At which strain along [11-20] under uniaxial stress does ZrNbN2 (P-6m2) have a mean nearest-neighbour distance of 2.2188 Å, within 0.0009 Å? The calculations below, done with PBE in VASP 6.6.1, answer this. The available settings for runs are 0, +1.2, +2.4 and +3.6 %, and no others.

The first run, at 0 %, gives 2.2360 Å. With the first run at the limit of the range giving a value that was too high, every remaining setting lies on one side of it. Next in line was +1.2 %, which gave 2.2305 Å. The last two runs give a linear estimate of about +3.8 %. The next run is at +3.6 %, the nearest setting, and gives 2.2187 Å. That is within the tolerance of the target, so the search ends here.